Setting the mean nearest-neighbour distance of Zn2Al2O5 (P6_3/mmc) by adjusting the pressure

I want the pressure at which Zn2Al2O5 (P6_3/mmc) has a mean nearest-neighbour distance of 1.913 Å, to within 0.003 Å. To find it, I run PET-OMat-S calculations in UPET. The settings available to me are 0, 4, 8 and 12 GPa, and nothing in between.

I start at 0 GPa, which gives 1.935 Å. 4 GPa is the next setting I try, because the value is too high and pressure usually brings the atoms closer together. It yields 1.921 Å. A straight line through the last two runs reaches the target at about 6.3 GPa. The nearest available setting is 8 GPa, which gives 1.907 Å. No setting meets the tolerance. 4 GPa and 8 GPa are neighbours and bracket the target of 1.913 Å, yet both miss it. I take 8 GPa as the closest, with 1.907 Å, and note that linear interpolation puts the target at about 6.3 GPa.